**Finding a given density among crystals that contain bismuth**

The question is which of 13 crystals that contain bismuth has a density of 5.345 g/cm³, within 0.100 g/cm³. The density is calculated with GFN1-xTB in tblite 0.8.0, one candidate at a time.

The mean atomic mass of each candidate is already known and is listed below.

| candidate | structure | mean atomic mass (u) |
|---|---|---|
| Al6GaBiAs6 | R3m | 63.6 |
| In4BiP3 | P-43m | 95.1 |
| Al3Ga3BiAs5 | P3m1 | 72.8 |
| BiTe | P6_3/mmc | 168.3 |
| Al3Ga2BiAs4 | R3m | 72.9 |
| BiSe | zinc blende | 144.0 |
| Al4In2BiAs4P | P3m1 | 73.1 |
| Al3Ga4BiAs6 | I-4m2 | 72.7 |
| B4BiAsP2 | Pmm2 | 48.6 |
| Ga6In2BiAs6P | Imm2 | 83.6 |
| AlGa2BiP4 | Pm | 62.4 |
| InBi3Te3 | R3m | 160.7 |
| Al4BiAs3 | P3m1 | 67.7 |

In earlier results for crystals that contain bismuth, the density was mostly higher where the mean atomic mass was higher. I took this as the guide for the search. I started with Al3Ga3BiAs5. Its density comes out as 4.818 g/cm³. Since the value is too low, the next choice is Ga6In2BiAs6P, whose mean atomic mass is higher at 83.6 u. The result is 5.402 g/cm³. That meets the target of 5.345 g/cm³, and the search stops after two runs.